**Search over pressure for a target band gap of Mg3Zn2O5 (R-3m)**

This search looked for the pressure that brought the band gap of Mg3Zn2O5 (R-3m) to 3.343 eV, within 0.030 eV, using LAK calculations in VASP. The structures used here had first been relaxed with PBE. No runs were possible at settings other than 0, 2, 4 and 8 GPa.

At 0 GPa, the first result was 3.125 eV. Because the first run had already used an extreme setting and its value was too low, the search could only move in one direction. The next run used 2 GPa, which gave 3.198 eV. The last step went the right way but not far enough, so the next run was at 4 GPa, further on. It gave 3.268 eV. The straight line through the two latest points met the target at about 6.1 GPa. At 8 GPa, the nearest available setting, the result was 3.402 eV. No setting met the target. The target of 3.343 eV lay between the results for the neighbouring settings 4 GPa and 8 GPa, but neither result was within the tolerance. The closest was 8 GPa, with 3.402 eV. A straight line between the two results reaches the target at about 6.2 GPa.

The runs described above are collected in the table below, in the order in which they were performed.

| pressure (GPa) | band gap (eV) |
|---|---|
| 0 | 3.125 |
| 2 | 3.198 |
| 4 | 3.268 |
| 8 | 3.402 |